Searching among crystals that contain lithium for a given band gap

Task: among 14 crystals that contain lithium, find one with a band gap of 0.990 eV ± 0.200 eV. Each candidate is calculated separately with PBE+D2 in Quantum ESPRESSO 7.5. Before the property calculations, each structure was relaxed with PBEsol. The candidates and their known mean atomic mass:

```
candidate	structure	mean atomic mass (u)
LiAg2Sn	Heusler	85.3
LiFePO4	Fdd2	22.5
LiNiAgTe2	C2/m	85.7
LiAl3	Cu3Au type	22.0
LiSbS2	R-3m	48.2
Li2Si	R-3m	14.0
LiCuAgTe2	C2/m	86.7
LiCl	rock salt	21.2
Li4H8Br3ClO4	Pm	18.7
LiFePO4	Pnma	22.5
Li2H4BrClO2	P2_1/m	16.5
LiMnPd2	Heusler	68.7
NaLiAl2O4	C2/m	18.5
LiH2BrO	Cmcm	21.0
```

Guide for the choice: in earlier results for crystals that contain lithium, the band gap was mostly smaller where the mean atomic mass was higher.

The first candidate is LiH2BrO, with a band gap of 4.644 eV. The value exceeds the target, so the next candidate has a higher mean atomic mass. LiMnPd2, at 68.7 u, gives 0.000 eV. Since that is too low, LiSbS2, with a lower mean atomic mass of 48.2 u, is next. Result: 0.956 eV. This is the crystal that was looked for. Total: three runs.